The volume per atom of crystals of space group R-3c and the selection of a candidate

The question here is which of 9 crystals of space group R-3c has a volume per atom of 9.476 Å³, within 0.300 Å³. The volume per atom is calculated for one candidate at a time with WC in Quantum ESPRESSO 7.5. For all candidates, the known mean atomic mass is given in the following table.

\begin{tabular}{lr}
\hline
candidate & mean atomic mass (u) \\
\hline
ScBO3 & 20.75 \\
Al2S3 & 30.03 \\
InBO3 & 34.73 \\
Al2O3 & 20.39 \\
LaAlO3 & 42.78 \\
ScAlO3 & 23.99 \\
LiBiO3 & 52.78 \\
NiBiO3 & 63.13 \\
Al2Se3 & 58.18 \\
\hline
\end{tabular}

Within crystals of space group R-3c, earlier results show that the volume per atom is mostly larger where the mean atomic mass is higher. This tendency guides the selection.

For Al2Se3, the first candidate, the volume per atom comes out as 20.423 Å³.

The result is too high, so the next candidate should have a lower mean atomic mass: Al2O3, at 20.39 u, which gives 8.623 Å³.

The last two results, joined by a straight line, point to a mean atomic mass of about 23.12 u. With 23.99 u, ScAlO3 comes closest of the remaining candidates. Its result is 9.458 Å³.

Since the result is close enough to the target of 9.476 Å³, this is the crystal sought, found after three runs.